Goal: an ionisation energy of 6.857 eV, within 0.200 eV, among 14 films with (10-10) faces. Method: PBE0@PBE in GPAW 26.7.0, applied to one candidate after another. The crystal structures were relaxed beforehand with PBEsol. The following table lists the band gap of the candidates. All values come from earlier calculations.

```
candidate	crystal structure	film	band gap (eV)
Rb2LiRhCl6(10-10)	P-3m1	6.0 Å	4.16
AlInO3(10-10)	P6_3/mmc	8.5 Å	3.75
GaSb(10-10)	–	8 Å, Sb at the surface	1.74
KMgSb(10-10)	P6_3mc	8.3 Å	1.96
NaS(10-10)	P-62m	17.6 Å	2.22
BN(10-10)	–	9 Å, B at the surface	5.95
SrLi4P2(10-10)	R-3m	6.1 Å	1.35
GaP(10-10)	wurtzite	13.3 Å	2.71
BeO(10-10)	wurtzite	4.7 Å	7.77
CdS(10-10)	wurtzite	3.6 Å	3.66
ZnTe(10-10)	wurtzite	3.7 Å	3.79
Ga2BN3(10-10)	–	8 Å, B at the surface	4.03
YF3(10-10)	P-3m1	10.2 Å	10.00
K2Sn2SbAs(10-10)	–	7 Å, Sb at the surface	1.40
```

For films with (10-10) faces, band gap and ionisation energy tend to rise together. A larger band gap mostly means a higher ionisation energy. This trend steers the search.

First candidate: BeO(10-10), with an ionisation energy of 8.606 eV.

Too high. The next choice is BN(10-10), whose band gap is smaller, at 5.95 eV. Its result is 7.596 eV.

Drawing a straight line through the last two results gives about 4.62 eV for the band gap. Of those left, Rb2LiRhCl6(10-10) (4.16 eV) is nearest: 6.744 eV.

That crystal meets the target of 6.857 eV. The search ends after three runs.